### The density of AlGa6Sb7 (Imm2) as a function of pressure

For AlGa6Sb7 (Imm2), which pressure brings the density to 5.813 g/cm³, give or take 0.030 g/cm³? We find out by running LDA in CP2K. In this set of calculations, runs are possible at 0, 1.5, 3 and 6 GPa and nowhere in between.

Our first calculation is at 6 GPa, and it gives 6.026 g/cm³.

The current value is too high. From physics, pressure raises the density, so the search moves on to 1.5 GPa. The result is 5.663 g/cm³.

A linear estimate from the last two points puts the target near 3.4 GPa, so we run at 3 GPa, the closest setting, and get 5.793 g/cm³.

This lands close enough to 5.813 g/cm³, and we stop.

All runs so far, listed in the order they were done:

| pressure (GPa) | density (g/cm³) |
|---|---|
| 6 | 6.026 |
| 1.5 | 5.663 |
| 3 | 5.793 |